Let me now determine at which biaxial strain in the (001) plane the mean nearest-neighbour distance of Al7GaAs8 (P-4m2) equals 2.432 Å to within 0.001 Å. I calculate it with GFN1-xTB, running tblite. For this question I work with the settings 0, +1, +2 and +3 % only, because those are the ones at which a run can be done.

My first calculation is at +1 %. It gives 2.426 Å. Since the value is too low and stretching a crystal usually moves its atoms apart, I shift to +2 %. The result there is 2.432 Å. The result lies within the tolerance of the target, so I am done after two runs.